To find where the volume per atom of LiCl (rock salt) comes to 11.003 Å³, within 0.400 Å³, we vary the share of Cl replaced by H and calculate each setting with PBEsol in Quantum ESPRESSO 7.5. Only the settings 0, 25, 50, 75 and 100 % are available for calculation.

A first calculation at 50 % yields 13.349 Å³. We are above the target but cannot yet tell which way to move, so the next run uses 0 % and returns 16.227 Å³. Drawing a straight line through the two latest points puts the target near 91 %. At 100 %, the nearest setting we can use, the value is 7.892 Å³. The target sits somewhere between 50 % and 100 %. A run at 75 % returns 11.223 Å³. This one is within the tolerance, and the search finishes.